At which pressure does the lattice parameter a of Si4GeSnC4 (P3m1) reach 3.0798 Å, within 0.0020 Å? Calculations with rev-vdW-DF2 in VASP answer this. Runs could be performed at 0, 2, 4 and 6 GPa and at no other settings.

A first calculation at 0 GPa gives 3.0920 Å. Here the value was too high, and pressure usually shortens the lattice parameters. The next setting chosen on that basis was 4 GPa, giving 3.0673 Å. The last two runs, joined by a straight line, point to about 2.0 GPa. The closest available setting, 2 GPa, gives 3.0797 Å. Since this is within the tolerance of the target value, the search was complete after three runs.